**Selecting among crystals that contain nickel by their volume per atom**

Among 14 crystals that contain nickel, we look for one with a volume per atom of 13.74 Å³, within 0.30 Å³, calculating the volume per atom with SevenNet-0 in SevenNet 0.13.0 for one candidate at a time.

For guidance we list the known mean atomic mass of each candidate:

| candidate | structure | mean atomic mass (u) |
|---|---|---|
| CoNiSi4 | Imma | 38 |
| Co2Ni2PdPt3 | Pmm2 | 116 |
| FeNi2 | Cmcm | 58 |
| NiRe3 | P6_3/mmc | 154 |
| YHfCoNi | Pmc2_1 | 96 |
| Mn2NiCuBiSb | Pmm2 | 94 |
| CoNiSn2 | Pmma | 89 |
| MnAl4CoNi4 | P4mm | 46 |
| AlCd3Ni3As | Pmm2 | 77 |
| Fe3Ni2 | P4/mmm | 57 |
| NiAu3 | Cu3Au type | 162 |
| CeNi2Ge2 | I4/mmm | 81 |
| VNi2Sn | Heusler | 72 |
| NiRu | P4/nmm | 80 |

Among crystals that contain nickel, a higher mean atomic mass has mostly gone together with a larger volume per atom in earlier results. This trend guides which candidate we try next.

1. We begin with YHfCoNi, whose volume per atom comes out at 17.91 Å³.
2. Since the value is too high, the next candidate should have a lower mean atomic mass. We chose CoNiSi4, with 38 u, and found 13.10 Å³.
3. Following a straight line through the previous two results, the target lies at a mean atomic mass of about 46 u. We therefore take MnAl4CoNi4, whose mean atomic mass of 46 u is closest among the rest, and obtain 11.94 Å³.
4. Contrary to the rule of thumb, MnAl4CoNi4 takes us further from the target. The mean atomic mass evidently does not decide everything, and the search goes on. Being below the target, this calls for a candidate with a higher mean atomic mass. VNi2Sn, at 72 u, gives 13.79 Å³.

That result lies within the tolerance, which makes this crystal the one sought. The search took four runs in total.